Search among crystals of space group Immm for a specified minimum direct gap

The aim is to identify, among 9 crystals of space group Immm, one whose minimum direct gap equals 3.500 eV within 0.100 eV. Each candidate is calculated separately in VASP using PBEsol. The table below shows the formation energy of each candidate, as obtained in earlier calculations.

| candidate | formation energy (eV/atom) |
|---|---|
| CaZnCd2F8 | -2.61 |
| Pb3Se2S | -0.54 |
| MgCd2S3 | -0.84 |
| Hf3TiO8 | -3.49 |
| Ag5Br2Cl3 | -0.40 |
| Si3SnO8 | -2.44 |
| HfGe3O8 | -2.18 |
| MgPb2Se2S | -0.75 |
| Mg3Te2Se | -0.95 |

Previous results for crystals of space group Immm suggest that the minimum direct gap is mostly smaller when the formation energy is higher, and the candidates are chosen accordingly.

1. The search begins with CaZnCd2F8, for which the calculated minimum direct gap is 3.703 eV.
2. That is too high, so the next candidate has a higher formation energy: Si3SnO8, at -2.44 eV/atom. It gives 3.522 eV.

The result is within the tolerance, and the search ends with this crystal.